Target: refractive index of 1.83, tolerance 0.01, among 9 crystals that contain chlorine. Refractive index is computed per candidate, using r2SCAN in the unnamed plane-wave code. These calculations start from structures relaxed with PBEsol.

Earlier calculations supply band gap for all candidates, listed below.

| candidate | structure | band gap (eV) |
|---|---|---|
| AgCl | rock salt | 1.48 |
| NaCl | rock salt | 5.98 |
| Na2Li2AgBr2Cl3 | Imm2 | 3.63 |
| Ca2ClF3 | R3m | 6.71 |
| NaLiAg2Cl4 | Pmm2 | 2.64 |
| NaAgCl2 | Pmmm | 2.47 |
| Na4AgBr2Cl3 | Immm | 3.41 |
| NaAgCl2 | Pmmn | 2.82 |
| CsPbCl3 | R3m | 2.33 |

The choice follows a trend seen before in crystals that contain chlorine. A larger band gap there mostly means a lower refractive index. Run 1, NaCl: 1.56. This lies below the target. A crystal with a smaller band gap is tried next: Na4AgBr2Cl3, at 3.41 eV. The result is 1.70. Result too low. Next candidate NaAgCl2 (Pmmm), band gap 2.47 eV, smaller than before. Result 1.83. Target met. This crystal ends the search after three runs.